**Finding the pressure that gives Kr (fcc) a chosen band gap**

Using r2SCAN in VASP 6.6.1, we look for the pressure at which Kr (fcc) has a band gap of 8.395 eV, give or take 0.030 eV. The crystal structures were relaxed beforehand with HSE06+D3, a different method from the one used for these values. The workflow can run calculations only at 0, 2, 4, 6 and 8 GPa.

Our first setting is 0 GPa. The result is 8.064 eV.

Since the first run already sat at one end of the range and fell short, the search can only continue in one direction. The next run uses 4 GPa and returns 8.380 eV.

This meets the target within the tolerance, and the search is complete after two runs.